Using PBEsol in VASP, we search for the share of Al replaced by Ga at which the mean nearest-neighbour distance of AlCdAsSe (R3m) equals 2.4801 Å within 0.0008 Å. In this exercise, calculations are limited to 0, 33.3, 66.7 and 100 %.

Starting at 100 %, we obtain 2.4958 Å. Our first run sat at the end of the range of settings, and its value came out too high. Only settings on one side remain, so we try 33.3 % next, which gives 2.4846 Å. Fitting a straight line through the last two runs gives about 7 % for the target. The next run is therefore at 0 %, the nearest available setting, and gives 2.4806 Å. That is close enough to the target of 2.4801 Å, and we stop after three runs.